We look for the biaxial strain in the (001) plane that brings the mean nearest-neighbour distance of TiIr2RuO8 (Pmmm) to 1.9764 Å, to within 0.0010 Å, calculating with MACE-MPA-0 in MACE. The settings available for the runs were -1, 0, +1 and +2 %, and no others.

Starting with +2 %, we get 2.0016 Å. The value so far is too high. Since stretching a crystal usually moves its atoms apart, the next setting should lie on the side that corrects this, so we try +1 %, which gives 1.9943 Å. Drawing a straight line through the last two results, we expect the target at about -1.5 %. The nearest setting we can use is -1 %. It gives 1.9765 Å. With this result inside the tolerance, we can stop the search.

All of the runs described above are gathered in the table that follows, in the order they were made.

| strain (%) | mean nearest-neighbour distance (Å) |
|---|---|
| 2 | 2.0016 |
| 1 | 1.9943 |
| -1 | 1.9765 |